The task is to find which of 14 crystals that contain tellurium has a density of 8.767 g/cm³, within 0.200 g/cm³. The density is calculated with vdW-DF-cx in SIESTA 5.4.2, one candidate at a time.

What we know in advance is the mean atomic mass of each candidate, shown in the table below.

```json
[
  {"candidate": "Be3HgTe2S2", "structure": "R3m", "mean atomic mass (u)": 68.4},
  {"candidate": "HfPtTe4", "structure": "P2/m", "mean atomic mass (u)": 147.3},
  {"candidate": "ZnPbTe2", "structure": "R-3m", "mean atomic mass (u)": 131.9},
  {"candidate": "HgPbTe2", "structure": "R-3m", "mean atomic mass (u)": 165.7},
  {"candidate": "HfSiTe", "structure": "P4/nmm", "mean atomic mass (u)": 111.4},
  {"candidate": "Sc2SnTe4", "structure": "R3m", "mean atomic mass (u)": 102.7},
  {"candidate": "NbMo2Te4Se2", "structure": "P3m1", "mean atomic mass (u)": 105.9},
  {"candidate": "ReWTe4", "structure": "P-6m2", "mean atomic mass (u)": 146.7},
  {"candidate": "W4Te5S3", "structure": "Pm", "mean atomic mass (u)": 122.5},
  {"candidate": "Rb2TeBr6", "structure": "Fm-3m", "mean atomic mass (u)": 86.4},
  {"candidate": "PtTe", "structure": "NiAs type", "mean atomic mass (u)": 161.3},
  {"candidate": "CdHg4Te5", "structure": "Imm2", "mean atomic mass (u)": 155.3},
  {"candidate": "HgPbTeSe", "structure": "R3m", "mean atomic mass (u)": 153.6},
  {"candidate": "TiMo4Te6Se4", "structure": "P3m1", "mean atomic mass (u)": 100.9}
]
```

Among crystals that contain tellurium, a higher mean atomic mass has mostly gone together with a higher density in earlier results, and the search makes use of this.

The first candidate is W4Te5S3, whose density comes out as 8.532 g/cm³.

To bring the value up, we move to a higher mean atomic mass and take ZnPbTe2, at 131.9 u. The calculation gives 7.647 g/cm³.

With ZnPbTe2 the value moved the wrong way. The mean atomic mass guides the search, but it does not decide everything, and we carry on. To bring the value up, we move to a higher mean atomic mass and take HfPtTe4, at 147.3 u. The calculation gives 8.709 g/cm³.

This crystal satisfies the search, which ends here after three runs.